Among 9 crystals of space group Pm-3n, we want one with a volume per atom of 11.2 Å³, accepting a deviation of up to 0.2 Å³. The candidates are run one by one with PBEsol in GPAW. The candidates and their known mean atomic mass are listed in the table.

| candidate | mean atomic mass (u) |
|---|---|
| Nb3Pb | 121.5 |
| Nb3Pt | 118.4 |
| Mn3Ge | 59.4 |
| Nb3Au | 118.9 |
| Ti3Au | 85.1 |
| Ta3Ge | 153.9 |
| Mo3Si | 79.0 |
| VSi3 | 33.8 |
| NbMo3 | 95.2 |

Earlier results for crystals of space group Pm-3n show that those with a higher mean atomic mass mostly have a larger volume per atom. We use this to guide the choice of candidates.

For the first candidate, Nb3Au, the result is 17.3 Å³.

That is too high, so the next candidate should have a lower mean atomic mass. We chose Mn3Ge, whose mean atomic mass is 59.4 u, and it gives 11.3 Å³.

This crystal meets the target within the tolerance, so no further candidates were needed after two runs.